For SnO2 (rutile), I searched for the thickness of a film with (100) faces that gives a minimum direct gap of 1.670 eV, within 0.030 eV. The runs used PBE in VASP. The settings available to me are 4.8, 7.2, 9.7 and 12.1 Å, and nothing in between.

I started at 12.1 Å. That gives 1.343 eV.

Since the first run already used a setting at the end of the range, there was nowhere to go but back. Its value had been too low. I moved to 7.2 Å. That run gives 1.654 eV.

That is within the tolerance, so the search stops here.